Minimum optical phonon frequency of LiGa2Ir (Heusler) as a function of pressure

At which pressure does the minimum optical phonon frequency of LiGa2Ir (Heusler) reach 165.3 cm⁻¹, within 2.0 cm⁻¹? Calculations with PET-OMAD-S in UPET are used to find out. The available settings are limited to 0, 3, 6, 9 and 12 GPa.

First up is 0 GPa, giving 144.9 cm⁻¹.
Run one used an extreme setting, and its value was too low. That leaves settings on one side only, and 3 GPa comes next, giving 155.3 cm⁻¹.
A linear estimate from the last two runs points to about 5.9 GPa. The closest setting we can use is 6 GPa, and it gives 164.9 cm⁻¹.
Close enough to 165.3 cm⁻¹, so no further runs are needed.